At which share of Nb replaced by Ta does the density of Nb3Co3SiGe2 (P-62m) reach 9.5 g/cm³, within 0.2 g/cm³? Calculations with SevenNet-l3i5 in SevenNet 0.13.0 answer this. Each candidate setting must come from this list: 0, 33.3, 66.7 and 100 %.

A first calculation at 0 % yields 8.2 g/cm³.

The search starts at an extreme setting, and the value there is too low. That leaves only one direction to go. Setting 33.3 % comes next and yields 9.4 g/cm³. That is within the tolerance, so the search stops here.